At which pressure does SrCl2 (fluorite) attain a maximum zone-centre phonon frequency without LO shift of 183.97 cm⁻¹, within a tolerance of 0.60 cm⁻¹? Calculations with PBEsol in VASP are used to answer this. Calculations are available only at the following settings: 0, 0.5, 1 and 1.5 GPa.

An initial calculation at 0 GPa yields 179.91 cm⁻¹.

At the extreme setting used first, the computed value is too low. The remaining settings lie on a single side, and 0.5 GPa is taken next. It gives 183.98 cm⁻¹.

This result is within the tolerance, and the search ends after two runs.